Our task is to find the share of S replaced by O at which CaS (rock salt) has a volume per atom of 13.380 Å³, within 0.400 Å³. We shall do this by running PET-OMAD-S calculations in UPET 0.3.1. Only the following settings are available for the runs: 0, 25, 50, 75 and 100 %.

The first run, at 75 %, gives 16.132 Å³.

Since the result is too high and one point tells us nothing about the direction, we add a run at 100 %. This gives 13.535 Å³. This is within the tolerance, so the search ends here.